The question here is which of the 13 films with (100) faces comes to an ionisation energy of 5.7 eV, to within 0.1 eV. Calculations are done one candidate at a time, with PBE in VASP 6.6.1. Geometry relaxation was done separately with PBEsol, and the resulting structures were used as they stood. Values of band gap from earlier calculations are listed for every candidate below.

```
candidate       crystal structure             film  band gap (eV)
Si3GeC2(100)                 Imm2            9.4 Å          0.564
HfO2(100)                P4_2/nmc            7.1 Å          3.717
LaGaO3(100)                  Pnma            5.5 Å          2.812
NaLaCd4P4(100)               P2/m            7.0 Å          1.060
AlBN2(100)                 Pmn2_1           12.7 Å          2.768
Ge2Sb2Te5(100)                P-1           10.2 Å          0.195
SiGe5(100)                   Imm2  6.0 Å, H-capped          1.367
HgSO4(100)                 Pmn2_1           16.4 Å          1.544
MgZn4S5(100)                  I-4            4.3 Å          2.235
KAgTe(100)                 P4/nmm           14.2 Å          0.890
AlH3(100)                    Pnnm            8.1 Å          2.610
Li2ScInO4(100)              I-4m2            8.5 Å          2.629
HfSiO4(100)                Pmn2_1            8.9 Å          3.092
```

Among films with (100) faces, a larger band gap has mostly gone with a higher ionisation energy in earlier results. The search used this as a guide.

Starting with KAgTe(100), the calculated ionisation energy is 3.5 eV. To bring the value up, a candidate with a larger band gap is needed. HfSiO4(100), whose band gap is 3.092 eV, gives 5.7 eV. The search ends with this crystal, whose result is within the tolerance.